### Finding the biaxial strain in the (010) plane at which TaReMo2S8 (Pmm2) reached a chosen density

The task was to find the biaxial strain in the (010) plane that brought the density of TaReMo2S8 (Pmm2) to 6.37 g/cm³, within 0.02 g/cm³. Each run was a PET-MAD-S 1.6+D3(BJ) calculation done in UPET 0.3.1. We could only run calculations at -1, 0, +1 and +2 %, so we limited the search to these settings.

We began with a run at 0 %, which gave 6.25 g/cm³.

At this point the value was too low. We knew that stretching a crystal usually lowers its density, so we chose -1 % as the next setting, on the side that this pointed to. It gave 6.37 g/cm³.

This was within the tolerance, so the search stopped here.